Finding the thickness of a film with (10-10) faces that gives PtSb (NiAs type) the wanted mean nearest-neighbour distance

This entry tracks the search for the thickness of a film with (10-10) faces that brings the mean nearest-neighbour distance of PtSb (NiAs type) to 2.7155 Å, within 0.0020 Å, using PET-OMAD-S calculations in UPET. We only have calculations at 3.7, 7.3, 11 and 14.6 Å, so those are the settings to choose from.

A first calculation at 14.6 Å comes out at 2.7230 Å. An extreme setting was tried first. The value there is too high. Only one direction is left open. Setting 11 Å is run next. It yields 2.7153 Å. This lands within the tolerance around the target of 2.7155 Å, so no further runs are needed.